The task is to find which of 9 crystals of two elements has a Fermi velocity of 3.1 ×10⁵ m/s, within 0.2 ×10⁵ m/s. For this, the Fermi velocity of one candidate after another is calculated with TPSS, using VASP. The crystal structures used here had been relaxed beforehand with a different method, PBE. Before the search is started, the mean atomic mass is known for every candidate, as shown below.

```json
[
  {"candidate": "CoAg3", "structure": "R-3m", "mean atomic mass (u)": 95.64},
  {"candidate": "Cu2Pt", "structure": "I4/mmm", "mean atomic mass (u)": 107.39},
  {"candidate": "FeNi", "structure": "P4/mmm", "mean atomic mass (u)": 57.27},
  {"candidate": "Co3Pd", "structure": "Cmmm", "mean atomic mass (u)": 70.80},
  {"candidate": "VC", "structure": "WC type", "mean atomic mass (u)": 31.48},
  {"candidate": "NiSb", "structure": "NiAs type", "mean atomic mass (u)": 90.23},
  {"candidate": "WMo", "structure": "Cmmm", "mean atomic mass (u)": 139.90},
  {"candidate": "CrN", "structure": "WC type", "mean atomic mass (u)": 33.00},
  {"candidate": "Co3Ir", "structure": "Cmmm", "mean atomic mass (u)": 92.25}
]
```

From earlier results it is known that, for crystals of two elements, the Fermi velocity is mostly higher when the mean atomic mass is higher. This rule, which is limited to crystals of two elements, is followed here.

A value of 7.7 ×10⁵ m/s is obtained for WMo, the first candidate. This result is too high, so a crystal with a lower mean atomic mass is chosen next: FeNi, whose mean atomic mass is 57.27 u. It gives 4.8 ×10⁵ m/s. The result lies above the target. For this reason VC is taken next, as its mean atomic mass is lower (31.48 u). A value of 2.8 ×10⁵ m/s is obtained. If a straight line is drawn through the last two results, the target is expected at a mean atomic mass of about 35.35 u. The closest candidate left is CrN (33.00 u), for which 3.3 ×10⁵ m/s is obtained. The crystal that was sought has thus been found.